# Biaxial strain in the (111) plane at which SiC (zinc blende) attains the wanted band gap

The biaxial strain in the (111) plane at which the band gap of SiC (zinc blende) reaches 2.07 eV within 0.01 eV is sought. It is determined by G0W0@PBE calculations with VASP. The calculations were based on structures previously relaxed with PBEsol. Runs are restricted to 0, +1, +2 and +3 %, and no other settings can be used.

A first run is made at 0 %, giving 2.22 eV. A result above the target was obtained at the very first setting, which lay at one end of the range. Only one direction was therefore left open, and +1 % was run next, giving 2.15 eV.

A linear estimate from the last two runs puts the target near +2.1 %. At +2 %, the closest setting available, 2.07 eV is obtained. This is within the tolerance, and the search ends.